# Adjusting the biaxial strain in the (001) plane to set the mean nearest-neighbour distance of CoGe2 (rutile)

The question was at which biaxial strain in the (001) plane the mean nearest-neighbour distance of CoGe2 (rutile) would reach 2.2990 Å, within 0.0020 Å. Calculations with AM05 in VASP were used to answer it. Calculations could be performed at 0, +1, +2 and +3 %, and at these settings alone.

The search began at 0 %, where the value came out at 2.2695 Å. The current result was too low. As stretching a crystal usually moves its atoms apart, the setting was moved to +2 %, where the value came out at 2.2998 Å. This lay within the tolerance of the target, and the search ended there after two runs.